Which of 8 crystals that contain germanium has an effective electron mass of 0.62 mₑ, within 0.01 mₑ? To answer this, the candidates are calculated one at a time with LDA+U in SIESTA.

The table below lists the minimum direct gap of each candidate. These values come from earlier calculations.

| candidate | structure | minimum direct gap (eV) |
|---|---|---|
| TiGeSn2O8 | Cmm2 | 1.9 |
| SiGeSn2O8 | Cmm2 | 1.2 |
| HfGeO4 | Cmmm | 1.4 |
| ZrGeSn2O8 | Cmm2 | 1.6 |
| HfTiGe2O6 | Amm2 | 2.5 |
| SiGeO4 | P6_3mc | 4.2 |
| Li8GeSnO8 | Amm2 | 3.2 |
| HfGeSn2O8 | Cmm2 | 1.6 |

The choice is guided by earlier results. For crystals that contain germanium, those with a larger minimum direct gap mostly show a larger effective electron mass.

1. The search begins with TiGeSn2O8, which gives 0.30 mₑ.
2. This lies below the target. A crystal with a larger minimum direct gap is tried next: SiGeO4, at 4.2 eV. The result is 0.62 mₑ.

So this crystal meets the target of 0.62 mₑ. The search stops.